Sought here is a crystal among 13 crystals that contain bismuth with a volume per atom of 29.127 Å³, within 0.700 Å³. Values come from MACE-MPA-0 in MACE, one candidate at a time. Known values of mean atomic mass for the candidates are as follows.

<table>
<tr><th>candidate</th><th>structure</th><th>mean atomic mass (u)</th></tr>
<tr><td>AlGa3Bi3As</td><td>Pmm2</td><td>117</td></tr>
<tr><td>Li4Fe4BiAs3</td><td>P4mm</td><td>57</td></tr>
<tr><td>Li6BiSb</td><td>Pmmn</td><td>47</td></tr>
<tr><td>Cr2AgBiO8</td><td>I-4</td><td>46</td></tr>
<tr><td>AlGa3Bi3P</td><td>Pmm2</td><td>112</td></tr>
<tr><td>AlGaBiAs</td><td>I2_12_12_1</td><td>95</td></tr>
<tr><td>InBi</td><td>Immm</td><td>162</td></tr>
<tr><td>Ge2BiSb3Te8</td><td>C222</td><td>124</td></tr>
<tr><td>Cu6BiSbTe8</td><td>Amm2</td><td>108</td></tr>
<tr><td>GaBiO3</td><td>C2/m</td><td>65</td></tr>
<tr><td>Gd4BiSbO4</td><td>Pmmn</td><td>102</td></tr>
<tr><td>ScBiO3</td><td>R3c</td><td>60</td></tr>
<tr><td>Zr5Bi3P</td><td>P6_3/mcm</td><td>124</td></tr>
</table>

Among crystals that contain bismuth, earlier results show that a higher mean atomic mass mostly goes with a larger volume per atom, and the choice follows this.

For ScBiO3, the first candidate, the volume per atom is 14.249 Å³. Too low. Turning to a higher mean atomic mass, the next candidate is Ge2BiSb3Te8 (124 u), which gives 32.648 Å³. Linear estimate: a mean atomic mass near 112 u. The closest remaining candidate is AlGa3Bi3P at 112 u, which yields 29.375 Å³. That matches the target of 29.127 Å³, so this is the crystal the search was looking for. Total: three runs.